Dependence of the volume per atom of NbNiS4 (P-6m2) on the biaxial strain in the (0001) plane and choice of a working point

The question here is which biaxial strain in the (0001) plane gives NbNiS4 (P-6m2) a volume per atom of 18.361 Å³, to within 0.060 Å³. Calculations with PBE+D3(BJ), run in GPAW, are used to answer it. Calculations are available only at the following settings: -1.2, 0, +1.2 and +2.4 %.

We begin at −1.2 %, which yields 17.209 Å³. The value so far is too low. Since stretching a crystal usually gives it more volume, the next run moves to 0 %, which gives 17.557 Å³. A linear estimate from the last two points puts the target near +2.8 %, so the run is made at +2.4 %, the closest setting available, and gives 18.324 Å³. This value satisfies the tolerance, so the protocol stops at this point.